The target is a Drude plasma energy of 3.89 eV for LaH2 (fluorite). A deviation of up to 0.01 eV is acceptable. We change the biaxial strain in the (001) plane and calculate with r2SCAN in the unnamed code. Keep in mind that only a few settings are available. They are 0, +1, +2 and +3 %.

Let us start with 0 %. The result is 3.98 eV. The first run sat at one end of the range of settings, and its result came out too high. That leaves settings on one side only. The next run, at +1 %, gives 3.95 eV. The last two runs define a straight line. That line hits the target near +3.0 %. We run at +3 %, the nearest setting, and obtain 3.89 eV. This result is within the tolerance. No more runs are needed.